The question addressed was which of 13 crystals that contain hafnium would have a maximum zone-centre phonon frequency without LO shift of 688.16 cm⁻¹ with a tolerance of 20.00 cm⁻¹. Calculations with PBE in Quantum ESPRESSO were performed on one candidate at a time. Previously calculated values of the mean nearest-neighbour distance for the candidates were as follows.

| candidate | structure | mean nearest-neighbour distance (Å) |
|---|---|---|
| HfS2 | I4_1/amd | 2.53 |
| HfTaC2 | P4/mmm | 2.27 |
| HfGeO4 | P-42_1m | 1.95 |
| Hf3N4 | Fd-3m | 2.13 |
| HfPb | CsCl type | 3.14 |
| HfTi2N3 | P-3m1 | 2.17 |
| Hf2Pd | I4/mmm | 2.89 |
| Ba2HfO4 | I4/mmm | 2.26 |
| HfAl2PbO6 | P4/mmm | 2.00 |
| HfSiC2 | P-4m2 | 2.01 |
| HfTa3C4 | Pm-3m | 2.26 |
| Ba2HfTiO6 | Amm2 | 2.14 |
| HfTi2CN2 | P-3m1 | 2.18 |

Among crystals that contain hafnium, a larger mean nearest-neighbour distance had been found mostly to go with a lower maximum zone-centre phonon frequency without LO shift in earlier results. The search made use of this trend.

Starting with HfTi2CN2, the calculation gave 605.35 cm⁻¹.

As the value fell short of the target, the next candidate was HfAl2PbO6, whose mean nearest-neighbour distance was smaller at 2.00 Å. The result was 822.64 cm⁻¹.

A straight line through the last two results put the target at a mean nearest-neighbour distance of about 2.11 Å. Of the candidates left, Hf3N4 came nearest, at 2.13 Å, and it gave 789.61 cm⁻¹.

To lower the result, a candidate with a larger mean nearest-neighbour distance was selected, namely HfTi2N3 (2.17 Å). It gave 552.89 cm⁻¹.

The value lay below the target, so the search moved to a smaller mean nearest-neighbour distance. For Ba2HfTiO6, with 2.14 Å, the calculation gave 684.37 cm⁻¹.

With this result the search was complete, as the crystal met the target.